The question is which of 11 crystals that contain gallium has a minimum direct gap of 0.703 eV, within 0.100 eV. The minimum direct gap is calculated with LDA in VASP, one candidate at a time. The crystal structures used in these calculations had previously been relaxed with r2SCAN.

The mean atomic mass of each candidate is already known and is listed in the following table.

```
candidate    structure  mean atomic mass (u)
AlGaIn4N6           Cm                    53
ZnGa2SiN4        I-42m                    36
Al3GaSb2AsP         Pm                    63
Al2GaAs3          P3m1                    58
AlGa4P5            R3m                    46
Al4GaInAs6        C222                    62
Al3Ga2InAs6       P3m1                    65
AlGa2InO6           Cm                    38
LaLuGa2O6        I-42m                    55
Ga7Te10            R32                   104
Al3GaO6            R-3                    25
```

In earlier results for crystals that contain gallium, the minimum direct gap mostly falls as the mean atomic mass rises, and this relation guided which candidate came next. For Al4GaInAs6, the first crystal calculated, the minimum direct gap is 1.053 eV. The result lies above the target, and the search moves to a higher mean atomic mass. For Al3Ga2InAs6 (65 u) the calculation yields 0.251 eV. This is too low, so a crystal with a lower mean atomic mass is taken next: Al3GaSb2AsP, with a mean atomic mass of 63 u. It gives 0.728 eV. This crystal is therefore the one that was sought, and the search ended there.